We have 12 crystals of space group Cm and want the one whose Young's modulus is 98 GPa, give or take 9 GPa. Each candidate is calculated separately with PET-OMat-S in UPET.

Earlier calculations give the following mean nearest-neighbour distances for the candidates:

<table>
<tr><th>candidate</th><th>mean nearest-neighbour distance (Å)</th></tr>
<tr><td>ZrCr4Mo3N8</td><td>2.0717</td></tr>
<tr><td>Y2Sc3AlN6</td><td>2.1707</td></tr>
<tr><td>Sc2FeSbO6</td><td>1.9450</td></tr>
<tr><td>Mg3SnPb2Se3S3</td><td>2.7693</td></tr>
<tr><td>Mg2Cd3TeSe4</td><td>2.6534</td></tr>
<tr><td>Si4Ge3SnPbC3</td><td>2.0980</td></tr>
<tr><td>Ge6SnPbTe8</td><td>2.8673</td></tr>
<tr><td>Al2In3As4P</td><td>2.5011</td></tr>
<tr><td>Sc3CoBC3</td><td>1.8819</td></tr>
<tr><td>Ga3In2As3P2</td><td>2.4665</td></tr>
<tr><td>Al3Ga2InAs2P4</td><td>2.4146</td></tr>
<tr><td>CdNiTe2</td><td>2.5860</td></tr>
</table>

Earlier results for crystals of space group Cm show that those with a larger mean nearest-neighbour distance mostly have a lower Young's modulus. That is a useful guide when choosing the next candidate. I started with Sc3CoBC3, which gives 251 GPa. We are above the target, so I chose Y2Sc3AlN6, which has a larger mean nearest-neighbour distance (2.1707 Å). The calculation gives 267 GPa. The result for Y2Sc3AlN6 moved away from the target. The mean nearest-neighbour distance is a guide here, not the whole story. To bring the value down, the next candidate needs a larger mean nearest-neighbour distance. That is CdNiTe2, with 2.5860 Å, which gives 21 GPa. A linear estimate from the last two results suggests a mean nearest-neighbour distance of about 2.4560 Å. Among those left, Ga3In2As3P2 is closest with 2.4665 Å. Its result is 87 GPa. Fitting a straight line to the last two results gives a mean nearest-neighbour distance of about 2.4466 Å. The remaining candidate closest to that is Al3Ga2InAs2P4 (2.4146 Å), and it comes out at 103 GPa. So this crystal is the one, found after five runs.